This search looks for the biaxial strain in the (11-20) plane at which the strain normal to the plane of SiGe (P3m1) equals -0.8 % within 0.2 %. Each run is a Tersoff calculation in LAMMPS 22 Jul 2025. In this workflow I am limited to the settings -3, -1.5, +1.5 and +3 %.

At +3 %, the first calculation yields -1.6 %.

The value so far is too low. Since a crystal that is stretched in a plane usually gets thinner across it, I moved to -1.5 %, which gave 0.8 %.

A linear estimate from the last two runs puts the target near +1.5 %, so I run at +1.5 %, the closest setting available. It gives -0.8 %.

With that, the target is met and no further runs are needed.